For Ba2TiSnO6 (P4/mmm), we look for the biaxial strain in the (001) plane that gives a mean nearest-neighbour distance of 2.1609 Å, to within 0.0020 Å. Each run is a rigid-ion Morse calculation in LAMMPS. The choice is restricted to -3, -2, -1 and 0 %, since these are the only settings at which a run can be made.

Our first calculation is made at 0 %. It gives 2.1731 Å. So far the value is too high. Physics gives a clear hint here: stretching a crystal usually moves its atoms apart. Following that hint, we move to -2 % and obtain 2.1482 Å. The last two points, joined by a straight line, reach the target at about -1.0 %. At -1 %, the nearest setting, the result is 2.1622 Å. This is within the tolerance, and the search ends here after three runs.

The following table summarizes each run described so far, keeping the order in which they were made.

```
strain (%)  mean nearest-neighbour distance (Å)
0                                        2.1731
-2                                       2.1482
-1                                       2.1622
```